To find which of 9 crystals that contain magnesium has a minimum direct gap of 4.800 eV within 0.100 eV, I calculated the candidates one by one with r2SCAN in the unnamed code. From earlier calculations, I have the following values of volume per atom for the candidates.

| candidate | structure | volume per atom (Å³) |
|---|---|---|
| LaMg2TaO6 | C2/m | 13.4 |
| MgCdS2 | P3m1 | 24.0 |
| MgNb2Pb3O9 | P-3m1 | 13.1 |
| MgZn2O3 | Pmm2 | 11.8 |
| MgCd2Te3 | P3m1 | 34.8 |
| MgTe | NiAs type | 26.3 |
| MgAg2SnTe3S | Cc | 30.9 |
| Ca3Mg3N4 | P2/m | 15.8 |
| Mg7ZnO8 | Cmmm | 9.3 |

Among crystals that contain magnesium, a larger volume per atom has mostly gone with a smaller minimum direct gap in earlier results, and I chose candidates accordingly.

1. The minimum direct gap of MgCdS2, the first candidate, is 2.494 eV.
2. Because this is too low, I picked MgZn2O3 next, with a smaller volume per atom (11.8 Å³). The calculation yields 1.851 eV.
3. Contrary to expectation, MgZn2O3 ends up further from the target, a reminder that the volume per atom is not all that counts. I continued from this point. To raise the result, I turned to Mg7ZnO8, which has a smaller volume per atom of 9.3 Å³. Its result is 4.745 eV.

With this result, the crystal meets the target value 4.800 eV, and no further candidates were needed.